## Memo: thickness of a film with (11-20) faces needed to reach a target mean nearest-neighbour distance for W2SiC (P-6m2)

The task is to locate the thickness of a film with (11-20) faces at which W2SiC (P-6m2) reaches a mean nearest-neighbour distance of 2.223 Å, with a tolerance of 0.003 Å. Calculations were done with r2SCAN in the unnamed code. Runs are available only at 5.9, 7.4, 8.9 and 10.4 Å.

A first calculation at 5.9 Å returns 2.169 Å. Too low at the extreme setting means every candidate left lies on one side of it. The next run uses 8.9 Å and returns 2.211 Å. The trend is right but the step was too small, so 10.4 Å was tried next, giving 2.223 Å. That is within tolerance of the target, so the search stops here.